The goal is to find the biaxial strain in the (001) plane that brings the volume per atom of VAsO5 (Pmn2_1) to 13.111 Å³, with a tolerance of 0.020 Å³. Each run is a PET-OMat-S+D3(BJ) calculation in UPET 0.3.1. The settings you can choose from are -2.25, -1.5, -0.75 and 0 %, and nothing in between can be run.

We start at 0 % and get 13.248 Å³.

We move to -1.5 %, since the value so far is too high and stretching a crystal usually gives it more volume. This run gives 12.997 Å³.

A linear estimate based on the last two runs points to about -0.82 %. We take the nearest available setting, -0.75 %, which gives 13.115 Å³.

That meets the target of 13.111 Å³ within the tolerance, and the search ends.